Here is how I found the strain along [0001] under uniaxial stress at which SiGe (R-3m) has a minimum direct gap of 1.020 eV, to within 0.004 eV. All runs were done with LDA in PySCF. The settings open to us are 0, +0.5, +1 and +1.5 %, and no other values can be run.

My starting point was +1 %, and the result there was 1.075 eV.
It was too high, and without a second point I had no idea which way to go, so I ran +0.5 % as well, giving 1.048 eV.
On a straight line through the previous two points the target falls at about −0.02 %. Taking the nearest setting, 0 %, gave 1.021 eV.
Since this lies within the tolerance, the search was complete after three runs.